Among 8 crystals of space group P4mm, one with a density of states near the Fermi level of 0.39 states/eV per atom to within 0.01 states/eV per atom is sought. Candidates are calculated one after another, using MS2 in GPAW. Geometries were taken from a prior relaxation with rev-vdW-DF2. Known values of the mean atomic mass are available for all candidates and are given in the following table.

| candidate | mean atomic mass (u) |
|---|---|
| CuSn3O4 | 60.46 |
| ZnSnSe2 | 85.51 |
| ZnSnS2 | 62.05 |
| Cr2TeSe | 77.64 |
| CuSnS2 | 61.59 |
| CuAgSn2 | 102.21 |
| ZnSnTe2 | 109.82 |
| In2CuAg | 100.26 |

For crystals of space group P4mm, earlier results indicate that the density of states near the Fermi level is mostly higher where the mean atomic mass is higher. This trend is used to select the next candidate.

1. The first candidate is CuSn3O4, with a calculated density of states near the Fermi level of 0.19 states/eV per atom.
2. This is below the target, so a crystal with a higher mean atomic mass is taken next: CuAgSn2, with a mean atomic mass of 102.21 u. It gives 0.43 states/eV per atom.
3. Joining the two latest results by a straight line gives a mean atomic mass of roughly 95.25 u for the target. Among those left, In2CuAg, with 100.26 u, lies nearest. Its result is 0.39 states/eV per atom.

This meets the target within the tolerance, and the crystal sought is thus identified.